We sought the biaxial strain in the (11-20) plane at which the mean nearest-neighbour distance of Sn (P6_3/mmc) reaches 2.8774 Å, within 0.0020 Å, using PBE calculations in Quantum ESPRESSO. Runs are available at -3, -2, -1 and 0 % and at no other settings.

A calculation at -3 % gives a value of 2.8307 Å. The value obtained so far is too low. Since stretching a crystal usually moves its atoms apart, the next run was made at -1 %, which gives 2.8607 Å. A linear estimate based on the last two points places the target near +0.1 %. We therefore ran at 0 %, the closest setting available, and obtained 2.8772 Å. This lies within the tolerance, and the search ends here.

The following table gives every run mentioned above, in the sequence in which the runs were carried out.

| strain (%) | mean nearest-neighbour distance (Å) |
|---|---|
| -3 | 2.8307 |
| -1 | 2.8607 |
| 0 | 2.8772 |